On the choice of biaxial strain in the (0001) plane that gives La2ZnNiS6 (R-3) a desired mean nearest-neighbour distance

Calculations with SevenNet-0 in SevenNet 0.13.0 are used to determine the biaxial strain in the (0001) plane at which La2ZnNiS6 (R-3) attains a mean nearest-neighbour distance of 2.498 Å, to within 0.002 Å. Only the settings 0, +1, +2 and +3 % are open to calculation, which means that the value in question has to be located within this fixed set.

The search opens with a run at 0 %, which gives 2.472 Å.
It is known that stretching a crystal usually moves its atoms apart. With the current value too low, this fixes the side on which the search must continue, and the run with +2 % returned 2.497 Å.
The result falls within the tolerance of the target, and the search is complete after two runs.